The task is to find the biaxial strain in the (110) plane that brings the volume per atom of LuS (rock salt) to 18.798 Å³, within 0.030 Å³, with PBEsol calculations in ABINIT 10.8.3. Runs could be performed at -3, -2, -1 and 0 % and at no other settings.

The search starts at 0 %, which gives 18.998 Å³. The value so far is too high. Since stretching a crystal usually gives it more volume, the next setting is -1 %, which gives 18.789 Å³. With this value inside the tolerance, no further runs are needed.